A search over the biaxial strain in the (001) plane for a target volume per atom in LaIrSi3 (I4mm)

For LaIrSi3 (I4mm), the task is to find the biaxial strain in the (001) plane at which the volume per atom comes to 17.52 Å³, give or take 0.04 Å³. The runs were done with PBEsol in the unnamed code. Keep in mind that we can only run the calculations at -2, -1, 0, +1 and +2 %, so the answer has to be one of those settings.

I started at +1 %, which gives 17.98 Å³.

The current result is too high, and stretching a crystal usually gives it more volume. Putting those two together, the next setting to try was −1 %. It gave 17.55 Å³. That is close enough to 17.52 Å³, so no further runs were needed.